At which biaxial strain in the (111) plane does the volume per atom of InP (zinc blende) equal 25.955 Å³, within 0.070 Å³? Calculations with PBEsol in VASP settle it. The search is limited to -1, 0, +1 and +2 %. Runs cannot be made at any other setting.

At 0 %, the first calculation gives 25.398 Å³. The value so far is too low. It is known that stretching a crystal usually gives it more volume. The next setting is therefore +2 %. It gives 26.114 Å³.

The target falls between the values at 0 % and +2 %. The next run goes in between, at +1 %. The result is 25.755 Å³. No setting meets the target. Its value, 25.955 Å³, falls between the results for +1 % and +2 %. These two settings are neighbours. Both miss by more than the tolerance. +2 % comes closest, with 26.114 Å³. Linear interpolation puts the target at about +1.6 %.